Our aim is a density of 4.88 g/cm³ for NiSi2 (fluorite), within 0.01 g/cm³, by choosing the biaxial strain in the (001) plane. We find the right setting through LDA calculations done with VASP. Keep in mind that runs are possible at -1.2, 0, +1.2 and +2.4 % and at no other settings.

The first run, at 0 %, gives 4.95 g/cm³. We know that stretching a crystal usually lowers its density. With the current value too high, this points to +2.4 % as the next setting, and the run there gives 4.88 g/cm³. With this, the target of 4.88 g/cm³ is met within the tolerance, and we stop.